Screening of crystals of two elements for a target linear thermal expansion coefficient at 300 K

Among 9 crystals of two elements, the aim was to find one with a linear thermal expansion coefficient at 300 K of 7 ×10⁻⁶/K within 1 ×10⁻⁶/K. The linear thermal expansion coefficient at 300 K was calculated for one candidate at a time with PBEsol in VASP. For each candidate, the shear modulus was already available from earlier calculations and is listed here.

```json
[
  {"candidate": "Cu2Sb", "structure": "P4/nmm", "shear modulus (GPa)": 43},
  {"candidate": "PtBi", "structure": "NiAs type", "shear modulus (GPa)": 33},
  {"candidate": "TaAl3", "structure": "I4/mmm", "shear modulus (GPa)": 110},
  {"candidate": "AlAg", "structure": "Pmmn", "shear modulus (GPa)": 42},
  {"candidate": "Ir2P", "structure": "antifluorite", "shear modulus (GPa)": 104},
  {"candidate": "CuSe2", "structure": "Pa-3", "shear modulus (GPa)": 31},
  {"candidate": "ScOs2", "structure": "P6_3/mmc", "shear modulus (GPa)": 69},
  {"candidate": "Rb2Se", "structure": "antifluorite", "shear modulus (GPa)": 7},
  {"candidate": "Ni3S2", "structure": "R32", "shear modulus (GPa)": 62}
]
```

Earlier results for crystals of two elements had shown a tendency for those with a higher shear modulus to have a smaller linear thermal expansion coefficient at 300 K, and the search made use of this. A first calculation for Ni3S2 yielded a linear thermal expansion coefficient at 300 K of 10 ×10⁻⁶/K. The value was above the target. A crystal with a higher shear modulus, ScOs2 at 69 GPa, was calculated next and yielded 6 ×10⁻⁶/K. With this result, the crystal that was looked for had been found.